Here the biaxial strain in the (001) plane is varied until the minimum optical phonon frequency of SiGeO4 (Cmmm) comes to 181.15 cm⁻¹, allowing 0.60 cm⁻¹ either way. Each run is a PBEsol calculation in VASP. Runs can be set up at -1.5, 0, +1.5 and +3 %, but not at any setting other than these.

A first run at -1.5 % comes out at 176.96 cm⁻¹. The first run used a setting at one end of the range, and its value came out too low. That leaves only the settings on one side, so the next run uses 0 %. It gives 181.52 cm⁻¹. That counts as a match for the target, and the search is finished after two runs. Exactly 181.15 cm⁻¹ would lie at about -0.12 %, judging by interpolation between the runs.